Which of 13 crystals of space group Fm-3m has an electronic permittivity of 3.85, within 0.10? Candidates were calculated one after another with PBEsol in VASP. Earlier calculations provide the band gap for every candidate, as given below.

```
candidate   band gap (eV)
Cs2NaScI6            2.21
Ca6GeO8              2.71
Rb2TaNbO6            1.69
Ba2BiPO6             2.65
Cs2LiLaCl6           4.83
Ba2TiSiO6            2.34
Rb2NbSbO6            1.94
Rb2PtCl6             1.80
Tl2SiF6              4.77
KBa2BrO6             1.56
Ca2AlSbO6            2.68
LuAl2BiO6            2.42
CsKMg2F6             6.70
```

Among crystals of space group Fm-3m, a larger band gap has mostly gone with a lower electronic permittivity in earlier results. The search was guided by this relation.

The first candidate, Rb2TaNbO6, gives an electronic permittivity of 6.30. Being too high, the value calls for a larger band gap. For Tl2SiF6, with 4.77 eV, the result is 2.68. Next, Ca2AlSbO6 was chosen for its smaller band gap of 2.68 eV, since the previous value was too low. It yields 3.88. No other candidates were needed, because this crystal meets the target of 3.85 within the tolerance.